The question is which biaxial strain in the (001) plane brings the volume per atom of ZrHfTi2O8 (C222) to 12.677 Å³ within 0.020 Å³. It is answered by runs with PBEsol+U in the unnamed code. The available settings are limited to -1.5, -0.75, 0, +0.75 and +1.5 %.

The search begins at 0 %, which gives 12.792 Å³. So far the value is too high. It is known that stretching a crystal usually gives it more volume. This points to -0.75 % as the next setting. The result is 12.714 Å³. That moved toward the target but stopped short. A run further on, at -1.5 %, gives 12.633 Å³. The settings -1.5 % and -0.75 % are neighbours. The target 12.677 Å³ lies between their results. Neither result is within the tolerance. The closest is -0.75 %, with 12.714 Å³. A straight line between the two results reaches 12.677 Å³ at about -1.09 %.